Using CP2K at the LDA level, I search 10 crystals of space group P1 for an effective hole mass of 0.432 mₑ, with a tolerance of 0.060 mₑ, calculating one candidate at a time. I start from the band gap values of the candidates, known from earlier calculations and collected in the following table.

| candidate | band gap (eV) |
|---|---|
| GeSeS | 1.476 |
| Si5C7 | 0.881 |
| Mo3Se2S4 | 0.715 |
| ScAl6Ga3In2P12 | 1.454 |
| Al3Ga5Te2Se2S4 | 1.301 |
| ScInSiGeO7 | 3.345 |
| Al6GaBP8 | 1.232 |
| Ge2SnTe2Se | 0.295 |
| ScInSiSnO7 | 2.994 |
| SnSeS | 0.493 |

Since earlier results for crystals of space group P1 mostly pair a larger band gap with a larger effective hole mass, I use the band gap to pick which candidate to try.

1. ScInSiGeO7 is calculated first and gives 1.934 mₑ.
2. The value lies above the target, so I select GeSeS, with a smaller band gap of 1.476 eV. I find 0.445 mₑ.

This crystal is the one sought, as its value is close enough to 0.432 mₑ to meet the tolerance.